Using MACE-MPA-0 in MACE, the bulk modulus is calculated candidate by candidate until one of the 11 crystals that contain gallium comes within 4 GPa of 71 GPa. For each candidate, the formation energy is already known from earlier calculations:

```
candidate           formation energy (eV/atom)
Ga2SbAs (P-4m2)                          −0.23
BaGaBO4 (Pnma)                           −2.55
Al3Ga2As3P2 (R3m)                        −0.47
AlGaInSb2As (C2)                         −0.19
AlGaIn2Cd2O8 (R3m)                       −1.84
GaIn5N6 (Pmm2)                           −0.02
Gd2AlGaO6 (R3)                           −3.00
YSc2Al2GaN6 (C2)                         −1.22
Sr2GaAgO4 (P4/mmm)                       −2.11
AlGaS3 (R-3c)                            −0.69
Ga3Au (Amm2)                             −0.07
```

Earlier results for crystals that contain gallium show that those with a higher formation energy mostly have a lower bulk modulus. This guides the choice of candidates. For BaGaBO4, the first candidate, the result is 98 GPa. With the result too high, AlGaIn2Cd2O8 follows, having a higher formation energy of −1.84 eV/atom. It gives 140 GPa. This does not fit the rule of thumb: the result for AlGaIn2Cd2O8 is further from the target, showing that formation energy alone does not settle it. The search continues. With the result too high, Ga2SbAs follows, having a higher formation energy of −0.23 eV/atom. It gives 51 GPa. By a linear estimate from the last two results, the target corresponds to a formation energy of about −0.59 eV/atom. Among those left, AlGaS3 is nearest with −0.69 eV/atom. It gives 72 GPa. The search ends here, since this crystal meets the target of 71 GPa.